# Finding a prescribed band gap within crystals of space group Pmn2_1

Which of 9 crystals of space group Pmn2_1 has a band gap of 4.02 eV, to within 0.20 eV? To answer this, the band gap is calculated for one candidate at a time, with HSE06@PBE in GPAW. Before these calculations, the structures were relaxed with r2SCAN. The mean atomic mass is already known for every candidate and is listed in the table below.

```
candidate	mean atomic mass (u)
InBAsP	57.88
HfSnO4	60.20
Ag3PS4	60.35
Mg2GaAgSe4	67.76
InHO2	36.96
CaBi2O6	61.56
CdSeO4	42.56
GaHO2	25.68
AlHO2	15.00
```

The choice is guided by earlier results for crystals of space group Pmn2_1, in which those with a higher mean atomic mass mostly have a smaller band gap.

Starting with Ag3PS4, we obtain a band gap of 2.27 eV. That is too low, so the next candidate is a crystal with a lower mean atomic mass: CdSeO4, whose mean atomic mass is 42.56 u. It gives 4.06 eV. Since this agrees with 4.02 eV, the crystal sought has been found, after two runs.